Matching a wanted volume per atom within a set of crystals of space group Amm2 that contain nitrogen

Among 9 crystals of space group Amm2 that contain nitrogen, one was sought whose volume per atom came to 9.293 Å³, to within 0.900 Å³. The candidates were calculated one by one with rev-vdW-DF2, using CP2K 2026.2.

Already known for all candidates was the mean atomic mass, as shown in the following table.

\begin{tabular}{lr}
\hline
candidate & mean atomic mass (u) \\
\hline
Ti3VW2N6 & 54 \\
Ti3Ta2VN6 & 53 \\
TaNb4CN4 & 62 \\
AlBN2 & 16 \\
HgSbI2N & 118 \\
TiTa2CN2 & 75 \\
HgAsI2N & 109 \\
ZrHf3N2 & 109 \\
HgPI2N & 100 \\
\hline
\end{tabular}

For crystals of space group Amm2 that contain nitrogen, earlier work had found that the volume per atom tended to be larger when the mean atomic mass was higher. This served as a guide in choosing candidates.

A first calculation, for HgAsI2N, gave a volume per atom of 32.926 Å³.

Too high a value led to Ti3Ta2VN6, whose mean atomic mass of 53 u was lower. The calculation gave 9.688 Å³.

This result met the target of 9.293 Å³ within the tolerance, so the crystal sought had been identified after two runs.